For Sr2Hf2TeO5 (I422), the pressure is varied until the density reaches 7.72 g/cm³ within 0.02 g/cm³, with each run calculated by r2SCAN in VASP. The choice is limited to 0, 2, 4 and 6 GPa, because runs were possible only at these settings.

Starting at 4 GPa gives a value of 7.62 g/cm³. Up to this point the value was too low. It is known that pressure raises the density, so the search moved to 6 GPa and obtained 7.73 g/cm³. The difference from the target is within the tolerance, and the search was complete after two runs. Exactly 7.72 g/cm³ would lie at about 5.82 GPa, based on interpolation between the runs.